**Finding the thickness of a film with (110) faces that gives CsCl (rock salt) a chosen ionisation energy**

In this search, the setting that changes is the thickness of a film with (110) faces, and the goal is an ionisation energy of 5.441 eV for CsCl (rock salt), within 0.008 eV. All runs use PBE in Quantum ESPRESSO 7.5. It helps to keep in mind that the calculations cover just 7.5, 12.5, 17.5 and 22.5 Å, and nothing beyond these settings.

The search opens at 7.5 Å, with a result of 5.298 eV.
The first run already used a setting at one end of the available range, and its result came out too low. That leaves only settings on one side to try, so the next run uses 12.5 Å. It gives 5.442 eV.
The value now falls within the accepted range around the target, so the search is complete after two runs.